**A crystal with a given effective hole mass among crystals that contain tin**

Among 12 crystals that contain tin, we look for one with an effective hole mass of 1.6 mₑ, to within 0.1 mₑ. Candidates are calculated one after another with PBEsol in GPAW 26.7.0. All calculations start from structures that had been relaxed with PBE. From earlier calculations, the candidates have the following band gaps:

| candidate | structure | band gap (eV) |
|---|---|---|
| Mg2TiSnO6 | P4mm | 2.43 |
| TiSiSn2O8 | C2/m | 1.64 |
| SnPbO3 | C2/m | 1.21 |
| Li2Cu2SnS4 | I-42m | 0.30 |
| CsSnI3 | P4/mbm | 0.56 |
| Ge6SnTe6Se | Cm | 0.43 |
| SrTi2SnO6 | Amm2 | 1.80 |
| SrSnSe2 | Fd-3m | 1.40 |
| TiSnPb2O6 | I4mm | 2.09 |
| K4Si7Sn5P12 | Pm | 1.12 |
| Ba3ZrSn2O9 | P4/mmm | 1.18 |
| GeSnPb2Cl8 | Pm | 2.78 |

Earlier results hold a useful trend for crystals that contain tin. Their effective hole masses mostly rise with their band gaps, so a larger band gap points to a larger effective hole mass, and this guides the choice. Starting with Ge6SnTe6Se, the effective hole mass comes out as 0.3 mₑ. Below the target: the next choice is Ba3ZrSn2O9, with a larger band gap of 1.18 eV, giving 1.4 mₑ. Joining the last two results by a straight line gives a band gap of about 1.32 eV. Among those left, SrSnSe2, at 1.40 eV, is nearest. Its result is 0.7 mₑ. For SrSnSe2, the result lies further from the target than before. This shows that the band gap does not determine everything. Because the value is too low, the search turns to SrTi2SnO6, which has a larger band gap (1.80 eV). The calculation gives 1.6 mₑ. Its value matches the target of 1.6 mₑ within the tolerance, so this is the crystal we were looking for.